I wanted to know at which biaxial strain in the (001) plane the minimum direct gap of Sc4InN5 (I4/m) would come to 1.59 eV, within 0.01 eV. This was worked out with optB88-vdW calculations in Quantum ESPRESSO. Before these calculations, all structures had been relaxed with r2SCAN. Runs were possible only at the settings -1.5, -0.75, 0, +0.75 and +1.5 %, so the calculations were limited to these values.

The first run, at 0 %, gave 1.50 eV. The value was below the target. Since one run could not show the direction, a second run was made at +0.75 %, which gave 1.54 eV. A linear estimate based on the last two runs gave about +1.69 %. The run at the nearest available setting, +1.5 %, gave 1.59 eV. This met the target of 1.59 eV within the tolerance, so the search was complete.

The runs were recorded in the table below in the same order as they were made.

```
strain (%)	minimum direct gap (eV)
0	1.50
0.75	1.54
1.5	1.59
```